### Finding the biaxial strain in the (001) plane that gives Ba3ZrSn2O9 (P4/mmm) its target density

Goal: find the biaxial strain in the (001) plane at which the density of Ba3ZrSn2O9 (P4/mmm) reaches 6.41 g/cm³, within 0.02 g/cm³. We run PBE calculations in VASP 6.6.1. The setup allows runs at -1.2, 0, +1.2 and +2.4 % and at no other settings.

The run at 0 % gives 6.63 g/cm³.

We know that stretching a crystal usually lowers its density. With the value too high, the next setting is +2.4 %, and it returns 6.41 g/cm³. The result falls within the tolerance, and the search ends.